# Finding the biaxial strain in the (0001) plane that gives Sc4In3N7 (R-3m) a set volume per atom

The task was to find the biaxial strain in the (0001) plane that brought the volume per atom of Sc4In3N7 (R-3m) to 12.30 Å³, within 0.04 Å³. Calculations were done with PBE in Quantum ESPRESSO 7.5. The search was limited to the settings for which runs were possible, namely -2, -1, 0, +1 and +2 %.

The first run, at 0 %, gave 12.11 Å³.

The result so far was too low. It is known that stretching a crystal usually gives it more volume, so +1 % was chosen next and gave 12.30 Å³. That result lay close enough to the target of 12.30 Å³, so no further runs were made.